Finding the biaxial strain in the (100) plane that brings Hf5Nb3C8 (P4/mmm) to a chosen volume per atom

At which biaxial strain in the (100) plane does the volume per atom of Hf5Nb3C8 (P4/mmm) reach 11.625 Å³, within 0.030 Å³? Calculations with PBEsol in VASP 6.6.1 answer this. Each candidate setting must come from this list: -1.5, -0.75, 0, +0.75 and +1.5 %.

At 0 %, the calculation returns 11.736 Å³. The value so far is too high. Since stretching a crystal usually gives it more volume, the next run moves to -1.5 %, which gives 11.485 Å³.

A straight line through the last two runs reaches the target at about -0.66 %. The nearest available setting is -0.75 %, and it gives 11.610 Å³. The value falls inside the tolerance around the target, which ends the search after three runs.

The table below lists every run described above, in the order we carried them out.

| strain (%) | volume per atom (Å³) |
|---|---|
| 0 | 11.736 |
| -1.5 | 11.485 |
| -0.75 | 11.610 |